## Al8Co3Ni4Rh (P4/mmm): shear strain between [110] and [001] required for a given mean nearest-neighbour distance

Task: find the shear strain between [110] and [001] that brings the mean nearest-neighbour distance of Al8Co3Ni4Rh (P4/mmm) to 2.4563 Å (tolerance 0.0010 Å). Method: r2SCAN, program: the unnamed code. Only the following settings are available for calculation: 0, +0.75, +1.5 and +2.25 %.

A first calculation at 0 % returns 2.4731 Å.

The first run, made at the end of the available range, gave too high a value. This leaves the settings on one side only. Of these, +0.75 % is next, and it yields 2.4645 Å.

Fitting a straight line to the last two runs gives roughly +1.47 %. The closest setting is +1.5 %, where the value is 2.4559 Å.

This meets the target 2.4563 Å within the tolerance. The search ends, having taken three runs.